The task is to find, among 14 crystals that contain silicon, one whose density is 4.546 g/cm³ to within 0.300 g/cm³. Each candidate is calculated in turn with PET-OMat-S in UPET 0.3.1. The following table gives the known mean atomic mass of each candidate.

| candidate | structure | mean atomic mass (u) |
|---|---|---|
| Ta2WSi6 | C222 | 79 |
| Si5GeP2N6 | Pm | 26 |
| CoNi2RuSi8 | R-3m | 42 |
| Ru3MoSi2 | P4/mmm | 76 |
| Pd2Pt4Si3 | Amm2 | 120 |
| FeNiSi2 | Pmn2_1 | 43 |
| CoNiSi | Pnma | 49 |
| Zr2Si2GeSnN8 | Pm | 39 |
| Ni8SiGe3 | P-6m2 | 60 |
| Mg2Zn2Si4P3N5 | P1 | 28 |
| Ge2SiN4 | P2_1/m | 33 |
| BeCdSi2P4 | I-4 | 38 |
| Lu2Ru3Si5 | Ibam | 79 |
| Hf4PtSi3 | Pm | 124 |

We can be guided by a trend seen before in crystals that contain silicon: those with a higher mean atomic mass mostly have a higher density.

1. A calculation for Si5GeP2N6 comes first and yields 3.154 g/cm³.
2. Since the value is too low, we look for a higher mean atomic mass. Zr2Si2GeSnN8, at 39 u, gives 4.554 g/cm³.

Since this crystal meets the target, the search is finished after two runs.